For Ga4Se3S (R3m), the aim was to find the biaxial strain in the (0001) plane at which the mean nearest-neighbour distance reaches 2.463 Å, to within 0.001 Å. The calculations were made with BLYP+D3(BJ) in SIESTA 5.4.2. The calculations can only be carried out at -1.6, -0.8, 0, +0.8 and +1.6 %, so the answer is limited to these settings.

The first run, at 0 %, gave 2.456 Å. It is known that stretching a crystal usually moves its atoms apart. As the value was too low, the next run used +1.6 %, and the result was 2.469 Å. A linear estimate based on the last two runs gives about +0.86 %, so I took the nearest available setting, +0.8 %. It gave 2.463 Å. With this result the target is met within the tolerance, after three runs.